The question: which of 12 crystals that contain zinc has a Young's modulus of 36.3 GPa, within 5.0 GPa? We calculate the Young's modulus with MACE-MPA-0 in MACE 0.3.16, one candidate at a time.

Earlier calculations give us the volume per atom of every candidate, listed below.

```
candidate           volume per atom (Å³)
Mg2ZnCdO4 (C2)                    10.771
Mg3Zn2CdO6 (P1)                   12.910
ZnSiSb2 (R3m)                     28.705
Zn2Hg2SeS3 (P3m1)                 24.447
MgZn4CdO6 (P2/m)                  10.690
Zn3GeO4 (P4/mmm)                  11.197
Zn2BeHgS4 (P3m1)                  20.225
MnZnSe2 (P-6m2)                   23.705
Zn2AgBO4 (I-42m)                  10.878
Zn2FeRu3Si2 (I4mm)                12.979
MgZn2HgO4 (P3m1)                  13.660
MgZnCu2O4 (Pm)                    12.009
```

We can use a trend from earlier results. For crystals that contain zinc, the Young's modulus is mostly lower where the volume per atom is larger.

The first candidate, Mg3Zn2CdO6, comes out at 95.8 GPa. The value is too high. Going to a larger volume per atom, the next candidate is Zn2BeHgS4 at 20.225 Å³, giving 74.9 GPa. Too high, so we move to a larger volume per atom and try Zn2Hg2SeS3 (24.447 Å³), which gives 53.2 GPa. Going by a straight line through the last two points, a volume per atom of about 27.735 Å³ should hit the target. The nearest candidate left is ZnSiSb2 (28.705 Å³), giving 38.0 GPa. So this is the crystal we wanted, and the search ends here.